The question is which biaxial strain in the (010) plane brings the density of Ta2VW3C6 (Cm) to 13.916 g/cm³, within 0.030 g/cm³. Calculations with PET-MAD-S 1.6 in UPET answer it. Runs are possible only at -3, -2, -1 and 0 %.

The first run, at 0 %, gives 13.498 g/cm³.

The value so far is too low. It is known that stretching a crystal usually lowers its density. This points to −2 %. The run there gave 13.930 g/cm³. This is close enough to 13.916 g/cm³. The search is complete.